Using VASP with PBEsol, I looked for the pressure at which the maximum zone-centre phonon frequency without LO shift of Ru (hcp) came to 271 cm⁻¹, allowing a deviation of 1 cm⁻¹. The set of settings open to calculation was 0, 1.5, 3 and 4.5 GPa, and nothing else.

At 0 GPa, the first result was 267 cm⁻¹. The result from the first run, made at an end setting, was too low. Because no setting existed past that end, the search could only continue in one direction, and 1.5 GPa gave 271 cm⁻¹. The result was within the tolerance, which ended the search after two runs.